Going through crystals that contain scandium to match a maximum zone-centre phonon frequency without LO shift

We're looking through 11 crystals that contain scandium for a maximum zone-centre phonon frequency without LO shift of 659.5 cm⁻¹, with a tolerance of 20.0 cm⁻¹. The maximum zone-centre phonon frequency without LO shift of each candidate is calculated with MACE-MPA-0 in MACE as we go. We can write down the bulk modulus for each candidate, since earlier calculations already give it:

```
candidate              bulk modulus (GPa)
LuScAl2O6 (P2_1/c)                 145.80
ScPO4 (Cmmm)                       207.37
ScTiSO6 (P312)                     164.43
ScGa3Cu4O8 (P-3m1)                 123.92
Sc8GaInN10 (P-1)                   189.33
Sc2GaCo (P4/mmm)                    87.68
Sc2AlRuO6 (R-3)                    160.22
YScGaN3 (P3m1)                     171.01
LaScTa2O8 (P2)                     136.64
ScNiSb (half-Heusler)              119.53
YScAs2 (P4/mmm)                     79.01
```

Because earlier results for crystals that contain scandium show a higher bulk modulus mostly paired with a higher maximum zone-centre phonon frequency without LO shift, the bulk modulus guides which candidate to try.

The search opens with Sc2GaCo, with a maximum zone-centre phonon frequency without LO shift of 218.1 cm⁻¹. The result lies below the target. The next candidate therefore has a higher bulk modulus, namely ScTiSO6 at 164.43 GPa, and gives 669.1 cm⁻¹. So this is the crystal we were looking for.